## Finding the strain along [1-100] under uniaxial stress that gives BiSb3Te5Se (R3m) a chosen transverse strain

We want the transverse strain of BiSb3Te5Se (R3m) to equal 0.951 %, within 0.100 %. The setting we vary is the strain along [1-100] under uniaxial stress. Each run is a PET-MAD-S 1.6+D3(BJ) calculation in UPET. Keep in mind that only a few settings are available. They are -3, -1.5, +1.5 and +3 %.

At −1.5 %, the first calculation yields 0.504 %.

The current value is too low. Here the physics helps, since a crystal that is stretched in one direction usually shrinks across it. The next setting is therefore −3 %. It gives 0.989 %.

The result is close enough to the target of 0.951 %. We can stop the search now.